Tuning the band gap of SiO2 (P1) through the biaxial strain in the (001) plane

We look for the biaxial strain in the (001) plane that gives SiO2 (P1) a band gap of 5.629 eV, within 0.004 eV, using PBEsol calculations in Quantum ESPRESSO 7.5. The available runs cover -0.75, 0, +0.75 and +1.5 % and nothing in between.

The search opens at 0 %, where the result is 5.606 eV. To see which way the value moves after a first result that is too low, we add a run at +1.5 % and obtain 5.547 eV. A linear estimate from the last two results points to about -0.58 %. We run the nearest available setting, -0.75 %, and get 5.627 eV. With the target reached within the tolerance, no further runs are needed. In total the search took three runs.